This study addressed the biaxial strain in the (010) plane required for a density of 7.84 g/cm³ in Ni4SiGe3 (Pm), within 0.01 g/cm³. The density was calculated with PBEsol using VASP. Only the settings -2.25, -1.5, -0.75 and 0 % were available for the calculations.

The search began at 0 %, which gave 7.80 g/cm³. It is known that stretching a crystal usually lowers its density. As the current value was too low, -0.75 % was tried next and yielded 7.84 g/cm³. This met the target of 7.84 g/cm³ within the tolerance, completing the search after two runs.